The maximum zone-centre phonon frequency without LO shift of crystals of space group P-4m2: locating a target value

We have 14 crystals of space group P-4m2. We look for one with a maximum zone-centre phonon frequency without LO shift of 300.81 cm⁻¹, within 20.00 cm⁻¹. Each candidate is calculated separately with PBEsol, using VASP 6.6.1. We already know the bulk modulus of every candidate from earlier calculations. The values are as follows.

```json
[
  {"candidate": "Zr2AlSb3", "bulk modulus (GPa)": 101},
  {"candidate": "LiInSe2", "bulk modulus (GPa)": 36},
  {"candidate": "Si7C", "bulk modulus (GPa)": 108},
  {"candidate": "KYMgN2", "bulk modulus (GPa)": 41},
  {"candidate": "Ga3InAs4", "bulk modulus (GPa)": 63},
  {"candidate": "GaIn3N4", "bulk modulus (GPa)": 145},
  {"candidate": "MgCdTe2", "bulk modulus (GPa)": 39},
  {"candidate": "ScAlGa2N4", "bulk modulus (GPa)": 177},
  {"candidate": "GaAl3As4", "bulk modulus (GPa)": 72},
  {"candidate": "Ni2NCl", "bulk modulus (GPa)": 109},
  {"candidate": "AlIn3P4", "bulk modulus (GPa)": 71},
  {"candidate": "TiAlN2", "bulk modulus (GPa)": 200},
  {"candidate": "Pt2NCl", "bulk modulus (GPa)": 149},
  {"candidate": "Sr2CdSe2F2", "bulk modulus (GPa)": 55}
]
```

For crystals of space group P-4m2, earlier results link the two properties: a higher bulk modulus mostly comes with a higher maximum zone-centre phonon frequency without LO shift. This tells us which candidate to try.

We start with TiAlN2. The result is 657.75 cm⁻¹.

The result lies above the target. So we turn to Zr2AlSb3, which has a lower bulk modulus of 101 GPa. Its value is 291.39 cm⁻¹.

This crystal is the one we were looking for.